In this exercise, the biaxial strain in the (001) plane is varied until the maximum atomic spin moment of Mn4Cu4As3P (Amm2) lies within 0.030 μB of 2.610 μB. The maximum atomic spin moment is calculated with PBEsol in Quantum ESPRESSO. Keep in mind that calculations are possible at -2, -1, 0, +1 and +2 % only.

At 0 %, the first run gives 2.756 μB. This is too high, and a single run does not show which way to go, so a second run is made at -2 %. It gives 2.495 μB. Taking a straight line through the last two points, the target falls at about -1.1 %. Running at the nearest setting, -1 %, gives 2.624 μB. The target of 2.610 μB is now met within the tolerance, and the search is complete.